### A target minimum direct gap among crystals that contain aluminium

The aim is to find, among 10 crystals that contain aluminium, one with a minimum direct gap of 1.29 eV, within 0.20 eV. Candidates are calculated one after another with PBE+D3 in CP2K.

The table below gives the formation energy of every candidate, taken from earlier calculations.

\begin{tabular}{lrr}
\hline
candidate & structure & formation energy (eV/atom) \\
\hline
Al3In2Sb4As & Imm2 & -0.18 \\
AlNO4 & I-4 & -1.02 \\
Al4As3P & R3m & -0.54 \\
AlHO2 & Cmc2\_1 & -2.36 \\
Al4SbAsP2 & Pmm2 & -0.46 \\
AlGa2As2P & I-4m2 & -0.44 \\
Al4SbAs3 & Amm2 & -0.39 \\
Al2GaAs2P & Cm & -0.50 \\
Al2B2AsN3 & Pmm2 & -0.41 \\
Al4Sb2AsP & Pm & -0.34 \\
\hline
\end{tabular}

For crystals that contain aluminium, earlier results show that the minimum direct gap is mostly smaller where the formation energy is higher. This helps in choosing which candidate to try.

Al4As3P is calculated first. The result is 2.05 eV. That is too high, so the next candidate has a higher formation energy: Al4Sb2AsP, with -0.34 eV/atom. It gives 0.79 eV. Joining the last two results by a straight line suggests a formation energy of about -0.42 eV/atom. Al2B2AsN3, at -0.41 eV/atom, is the nearest remaining candidate and gives 1.15 eV. This is the crystal the search was aiming for.